At which biaxial strain in the (0001) plane does the density of Co4Si3Ge (R3) reach 7.559 g/cm³, within 0.010 g/cm³? Calculations with PBEsol in Quantum ESPRESSO 7.5 answer this. Only the values -1.5, -0.75, 0, +0.75 and +1.5 % can be sampled in the calculations.

The search begins at 0 %, which gives 7.493 g/cm³. The last value was too low. It is known that stretching a crystal usually lowers its density. This points to -0.75 % as the next setting. The run gave 7.561 g/cm³. This is within the tolerance of the target. The search ends here. Interpolation between the runs gives about -0.728 % for a value of exactly 7.559 g/cm³.